Finding the biaxial strain in the (0001) plane that gives InAlN2 (R-3m) the right density

The aim here is to find the biaxial strain in the (0001) plane at which the density of InAlN2 (R-3m) reaches 6.325 g/cm³, within 0.020 g/cm³. Calculations with PBE in CP2K 2026.2 provide the answer. Runs are available at -1, 0, +1 and +2 % and at no other settings.

A first calculation at 0 % yields 6.525 g/cm³. So far the result is too high. Physics offers a guide here: stretching a crystal usually lowers its density. Following that hint, the next run uses +2 % and yields 6.316 g/cm³.

That is within the tolerance, so the search ends there, after two runs. An interpolation between the runs puts the point of exactly 6.325 g/cm³ at roughly +1.91 %.